To identify which of 8 crystals of space group Immm has a phonon-limited resistivity at 300 K of 4.73 μΩ cm, within 0.30 μΩ cm, candidates are calculated singly with r2SCAN in the unnamed plane-wave code.

For each candidate, the Fermi velocity from previous calculations is given in the table below.

| candidate | mean Fermi velocity (×10⁵ m/s) |
|---|---|
| NbMo3 | 7.363 |
| Rh2Ir | 5.129 |
| NiRh2 | 2.802 |
| VMo3 | 6.881 |
| PtRh2 | 4.102 |
| PdRh2 | 3.193 |
| WMo3 | 7.384 |
| Cu2Ru | 3.845 |

Earlier results for crystals of space group Immm show that a higher Fermi velocity mostly comes with a lower phonon-limited resistivity at 300 K. This trend guides the choice of candidates.

The calculation for PdRh2, chosen first, gives a phonon-limited resistivity at 300 K of 11.95 μΩ cm. The result is too high. The next candidate, VMo3, has a higher Fermi velocity (6.881 ×10⁵ m/s) and gives 4.90 μΩ cm. This crystal therefore meets the criterion, and the search stops after two runs.